**Finding the pressure that gives Ta3VO10 (Pm) a target band gap**

This page tracks a search for the pressure that brings the band gap of Ta3VO10 (Pm) to 1.34 eV within 0.01 eV, with each run done in VASP 6.6.1 at the LDA level. The settings open to us are 0, 3, 6 and 9 GPa, and no runs are possible in between.

Starting from 0 GPa, the result is 1.08 eV.
Since the extreme setting we began with gave a value that was too low, the search could only proceed in one direction. Running 3 GPa next gave 1.18 eV.
Fitting a straight line through the two most recent results gives about 7.8 GPa, and the nearest setting, 9 GPa, yields 1.34 eV.
The result is within the tolerance, which completes the search after three runs.